Among 12 crystals that contain gallium, we look for a shear modulus of 55.4 GPa. A deviation of up to 2.0 GPa is accepted. Candidates are calculated one by one with MACE-MPA-0, using MACE 0.3.16.

Each candidate's volume per atom has been calculated before. The values are listed below.

```json
[
  {"candidate": "ScGa4Mo2 (I4/mmm)", "volume per atom (Å³)": 16.430},
  {"candidate": "Ga2In6SbAsP6 (Cm)", "volume per atom (Å³)": 26.567},
  {"candidate": "AlGa4InN6 (P3m1)", "volume per atom (Å³)": 12.174},
  {"candidate": "Ga3InSb3As (Amm2)", "volume per atom (Å³)": 30.047},
  {"candidate": "NaGa2AgSe4 (I-4)", "volume per atom (Å³)": 26.688},
  {"candidate": "Al2Ga2Sb3As (R3m)", "volume per atom (Å³)": 28.351},
  {"candidate": "AlGa4P5 (I-4)", "volume per atom (Å³)": 20.871},
  {"candidate": "Ga2Pd3Pt3 (Fmmm)", "volume per atom (Å³)": 15.306},
  {"candidate": "Ga5Sb2AsN2 (C2)", "volume per atom (Å³)": 20.048},
  {"candidate": "Ga2InSb3 (C222_1)", "volume per atom (Å³)": 31.784},
  {"candidate": "GaIn5SbAs5 (P3m1)", "volume per atom (Å³)": 29.732},
  {"candidate": "Ga2Au (antifluorite)", "volume per atom (Å³)": 19.911}
]
```

We use a trend from earlier results. In crystals that contain gallium, the shear modulus is mostly lower when the volume per atom is larger.

1. For Ga2In6SbAsP6, the first candidate, the shear modulus is 27.4 GPa.
2. This is too low. So the next crystal should have a smaller volume per atom. We take Ga2Au, with volume per atom 19.911 Å³. It gives 13.7 GPa.
3. The result for Ga2Au moved away from the target. This goes against the rule of thumb. So volume per atom is not all that counts. The search goes on. Since the result is too low, we choose a crystal with a smaller volume per atom. This is AlGa4InN6, at 12.174 Å³. Its result is 91.5 GPa.
4. A straight line through the last two results puts the target at a volume per atom of about 15.764 Å³. Of the remaining candidates, Ga2Pd3Pt3 comes nearest (15.306 Å³). It gives 55.8 GPa.

So the search ends with this crystal, close enough to 55.4 GPa.